Finding the strain along [0001] under uniaxial stress at which ScTe (P6_3/mmc) reaches a wanted volume per atom

For ScTe (P6_3/mmc), we ask which strain along [0001] under uniaxial stress gives a volume per atom of 24.769 Å³, with a tolerance of 0.006 Å³, and answer it with AM05 runs in SIESTA 5.4.2. Runs can be performed at 0, +1, +2 and +3 %, but not at any intermediate setting.

At 0 %, the first result is 24.665 Å³. The result so far is too low. Since stretching a crystal usually gives it more volume, we move to +1 %, which gives 24.730 Å³. A straight line through the last two runs reaches the target at about +1.6 %. The nearest available setting, +2 %, gives 24.770 Å³. This matches the target of 24.769 Å³ within the tolerance, so the search ends.